The aim is to find the pressure at which the maximum zone-centre phonon frequency without LO shift of MoB2 (P6/mmm) reaches 823.5 cm⁻¹, within 4.0 cm⁻¹. Calculations with PBE in Quantum ESPRESSO 7.5 are used to answer this. Runs can be performed at 0, 5, 10, 15 and 20 GPa, and at no settings in between.

At 15 GPa, the first calculation gives a value of 878.8 cm⁻¹. As the result is too high and the direction of change is not yet known, we try 10 GPa next and obtain 861.1 cm⁻¹. According to a straight line through the previous two runs, the target lies at about -0.6 GPa. At 0 GPa, the setting closest to this, the calculation gives 826.1 cm⁻¹. This is within the tolerance of the target, so the search ends here.